The question is at which strain along [001] under uniaxial stress the volume per atom of MgAl (P2/m) comes to 19.366 Å³, within 0.006 Å³. It is settled by PBEsol calculations run in VASP. We can run at -0.5, 0, +0.5 and +1 %, nothing in between.

At -0.5 % the result is 19.240 Å³. Next run: +0.5 %, chosen because the value is too low and stretching a crystal usually gives it more volume. It gives 19.318 Å³. By a straight line through the last two points, the target lies at about +1.12 %. The run at +1 %, the closest setting available, gives 19.367 Å³. +1 % meets the target with 19.367 Å³, after three runs.